# Selecting from crystals that contain sulfur by volume per atom

The question here is which of 10 crystals that contain sulfur has a volume per atom of 26.9 Å³, within 0.3 Å³. The volume per atom is calculated for one candidate at a time with r2SCAN in VASP 6.6.1.

Each candidate's mean atomic mass is already known and serves as a guide. The values are listed below.

| candidate | mean atomic mass (u) |
|---|---|
| SrS2 (I4/mcm) | 50.58 |
| NbTlS3 (Pnma) | 78.69 |
| Mg3CdS4 (Pm-3m) | 39.20 |
| SrPb3S4 (Pm-3m) | 104.68 |
| Zn3CdSe3S (R3m) | 72.19 |
| BeS (wurtzite) | 20.54 |
| Nb2S5 (C2/m) | 49.44 |
| AlAuHg2S4 (I-42m) | 94.17 |
| Mg2Zn2SeS3 (Cm) | 44.32 |
| GaCuHg2S4 (I-4) | 82.84 |

Earlier results for crystals that contain sulfur indicate that a higher mean atomic mass mostly goes with a larger volume per atom, and the workflow uses this to choose among the candidates.

The first calculation, for NbTlS3, yields 23.6 Å³. This is too low, so the next candidate should have a higher mean atomic mass. The choice is SrPb3S4, whose mean atomic mass is 104.68 u, and it gives 26.9 Å³. This crystal is therefore the one the search was looking for, and the search ends after two runs.